Searching crystals that contain hafnium for a wanted band gap

Which of 9 crystals that contain hafnium has a band gap of 2.11 eV, within 0.20 eV? We calculate the band gap with TASK in VASP, one candidate at a time. The crystal structures come from an earlier relaxation with HSE06. We start from the mean atomic mass of each candidate, which the table gives:

```
candidate,structure,mean atomic mass (u)
Hf3Si3N8,C2,52.3
HfS2,Pca2_1,80.9
HfSiO4,I4_1/amd,45.1
HfO2,P4_2/nmc,70.2
HfGeN2O,Cc,59.0
HfSiO4,F-43m,45.1
Ba2HfTiO6,P4/mmm,59.7
HfO2,Pca2_1,70.2
HfSe2,Pca2_1,112.1
```

The choice follows a trend from earlier results for crystals that contain hafnium: those with a higher mean atomic mass mostly have a smaller band gap.

For Hf3Si3N8, the first candidate, the calculated band gap is 2.83 eV. Since the value is too high, we choose HfGeN2O, with a higher mean atomic mass of 59.0 u. The calculation gives 4.97 eV. Against the rule of thumb, HfGeN2O takes us further from the target. The mean atomic mass does not decide the outcome alone. A higher mean atomic mass should bring the value down, so we try HfS2 (80.9 u) and find 1.98 eV. With this result, the search has found the crystal it needs.